To find a band gap on the k-point mesh of 0.91 eV, within 0.08 eV, among 8 crystals of space group P6_3cm, we calculate the band gap on the k-point mesh of single candidates in turn, with r2SCAN in VASP. The crystal structures used here had been relaxed beforehand with PBE+U. A gap below 0.1 eV counts as zero.

Each candidate's mean atomic mass is already available. The table below collects these values.

| candidate | mean atomic mass (u) |
|---|---|
| Na3Li5CrO6 | 17 |
| Li8CrO6 | 14 |
| CrCu8O6 | 44 |
| Cs2Rb6VO6 | 62 |
| Na2Li6MnO6 | 16 |
| VAg8O6 | 67 |
| LuSc2Mn3O9 | 38 |
| K8CrO6 | 31 |

Among crystals of space group P6_3cm, a higher mean atomic mass has mostly gone together with a smaller band gap on the k-point mesh in earlier results, and this guides our choice. The first candidate is VAg8O6, and its band gap on the k-point mesh comes out as 0.00 eV. The result is below the target. We therefore try LuSc2Mn3O9, with a lower mean atomic mass of 38 u, and obtain 0.95 eV. This is the crystal we were looking for, and the search ends here after two runs.